We look for a crystal with a transverse speed of sound of 4.8 km/s, give or take 0.1 km/s, among 10 crystals that contain magnesium. The transverse speed of sound is computed for one candidate after another, with r2SCAN+rVV10 in the unnamed code.

For every candidate, the mean atomic mass is known in advance. Here they are:

| candidate | structure | mean atomic mass (u) |
|---|---|---|
| MgCoO3 | R-3 | 26.25 |
| MgBe3O4 | I-42m | 14.42 |
| MgSiAs2 | I-42d | 50.56 |
| MgZnGe2O6 | R3 | 33.09 |
| MgTiO3 | R3c | 24.03 |
| Mg3Al | Cu3Au type | 24.97 |
| MgZnCd2O4 | Amm2 | 47.31 |
| MgSiP2 | I-42d | 28.58 |
| Mg3Cd | Cu3Au type | 46.33 |
| MgSiAsP | I2_12_12_1 | 39.57 |

Past results for crystals that contain magnesium point the way: a higher mean atomic mass has mostly come with a lower transverse speed of sound, and the choice follows from that.

Our first calculation is for MgZnGe2O6 and gives 4.0 km/s.

Too low a value calls for a lower mean atomic mass. The candidate MgTiO3, with 24.03 u, is calculated next and gives 4.8 km/s.

With that, the crystal we were after is found, after two runs.